The biaxial strain in the (110) plane required for the Fermi velocity of AlFe (CsCl type) to reach 3.038 ×10⁵ m/s, within a tolerance of 0.010 ×10⁵ m/s, is located by a series of PBE runs in VASP 6.6.1. Prior to these calculations, all structures were relaxed with PBEsol. No settings other than -2, -1, 0, +1 and +2 % were available for the calculations.

At -2 %, a value of 3.294 ×10⁵ m/s is obtained. The value from the first run at an extreme setting was found to be too high, which left settings on one side only. 0 % was taken next and gave 3.216 ×10⁵ m/s.

Proceeding further in the same direction, a calculation at +1 % is performed and gives 3.133 ×10⁵ m/s. The target is estimated at roughly +2.1 % by a straight line through the last two points. The calculation is performed at the nearest available setting, +2 %, giving 3.037 ×10⁵ m/s. The target of 3.038 ×10⁵ m/s is thus met within the tolerance, and no further runs were required.